For Li2TaNbO6 (R3), the strain along [0001] under uniaxial stress is varied until the volume per atom equals 10.64 Å³ within 0.01 Å³. All runs use PET-OMAD-S in UPET. The available settings are limited to 0, +1, +2 and +3 %.

The first run is made at 0 %. Result: 10.50 Å³.

The value so far is too low. Since stretching a crystal usually gives it more volume, +2 % was run next. It gave 10.59 Å³.

A straight line through the two latest results meets the target at about +3.1 %. The setting +3 % is taken as nearest and gives 10.64 Å³.

The target of 10.64 Å³ is met within the tolerance. The search is complete after three runs.

A summary of every run is given below, in the order of execution.

| strain (%) | volume per atom (Å³) |
|---|---|
| 0 | 10.50 |
| 2 | 10.59 |
| 3 | 10.64 |